# NiPdSiGe (Pmc2_1): strain along [100] under uniaxial stress required for a target volume per atom

The task is to find the strain along [100] under uniaxial stress that brings the volume per atom of NiPdSiGe (Pmc2_1) to 13.50 Å³, within 0.01 Å³, with LDA calculations in VASP. Calculations are available only at -2.4, -1.2, 0, +1.2 and +2.4 %.

The initial run at 0 % yields 13.57 Å³. It is known that stretching a crystal usually gives it more volume. As the current value is too high, the next run uses -1.2 % and gives 13.53 Å³.

Drawn through the last two runs, a straight line meets the target at about -2.1 %. The next run is at -2.4 %, the nearest setting, and gives 13.50 Å³. The search thus ends after three runs, the target of 13.50 Å³ being met within the tolerance.

Each run described above appears in the table below, in the order carried out.

| strain (%) | volume per atom (Å³) |
|---|---|
| 0 | 13.57 |
| -1.2 | 13.53 |
| -2.4 | 13.50 |